We need the biaxial strain in the (001) plane that brings the mean nearest-neighbour distance of CoAuSe4 (P2_1/c) to 2.431 Å, within 0.002 Å. Runs are made with PBE in VASP. The calculations cover -2, -1, 0, +1 and +2 %. No other settings are available.

Run 1 at 0 % gives 2.453 Å. It is known that stretching a crystal usually moves its atoms apart. The value is too high, so −1 % is the next setting. It gives 2.443 Å.

A straight line through the last two runs reaches the target at about −2.2 %. The nearest available setting is −2 %. It gives 2.431 Å. This is within the tolerance. The search ends after three runs.

Run log, in chronological order:

| strain (%) | mean nearest-neighbour distance (Å) |
|---|---|
| 0 | 2.453 |
| −1 | 2.443 |
| −2 | 2.431 |